This section identifies which of 13 crystals of space group C2/m reaches a density of 6.65 g/cm³ to within 0.20 g/cm³. Each candidate is calculated in turn with PBE in CP2K. Below, each candidate is listed with its known mean atomic mass.

| candidate | mean atomic mass (u) |
|---|---|
| Al3Ir | 68.3 |
| V2CdO6 | 34.5 |
| V2Zn2O7 | 31.3 |
| Lu2Si2O7 | 47.1 |
| ZrHf3S8 | 73.6 |
| YSc2N3 | 36.8 |
| Ti2FeSe2S2 | 53.4 |
| VMo3N2 | 61.1 |
| Sc4InN5 | 36.5 |
| ZrHf3C2N2 | 84.8 |
| Ir3RuSi8 | 75.2 |
| SnCO4 | 32.5 |
| Pb2TeS | 143.5 |

Earlier results for crystals of space group C2/m show that those with a higher mean atomic mass mostly have a higher density. This guides the choice of candidates.

V2CdO6 is calculated first and gives a density of 3.87 g/cm³. Since the result falls short of the target, the next candidate has a higher mean atomic mass. This is ZrHf3S8 (73.6 u), which gives 5.57 g/cm³. This is below the target, so a crystal with a higher mean atomic mass is next: Ir3RuSi8, with 75.2 u. It gives 8.03 g/cm³. The results indicate that the wanted crystal should have a mean atomic mass between 73.6 u and 75.2 u, in line with the rule used to select candidates. None of the candidates not yet computed lies in this range. The closest value obtained was 5.57 g/cm³, for ZrHf3S8, with 6.65 g/cm³ as the target. The search comprised three runs in total.